Biaxial strain in the (10-10) plane needed for a chosen volume per atom in InCuAgSn (P3m1)

At which biaxial strain in the (10-10) plane does the volume per atom of InCuAgSn (P3m1) reach 20.26 Å³, within 0.03 Å³? We answer this with LDA calculations in VASP. The available settings are 0, +1, +2 and +3 %. No other settings can be run.

A first calculation at 0 % returns 20.10 Å³. So far the result is too low. We know that stretching a crystal usually gives it more volume. This points to +1 %, which gives 20.28 Å³. This lies within the tolerance of the target. The search took two runs. For exactly 20.26 Å³, interpolation gives about +0.89 %.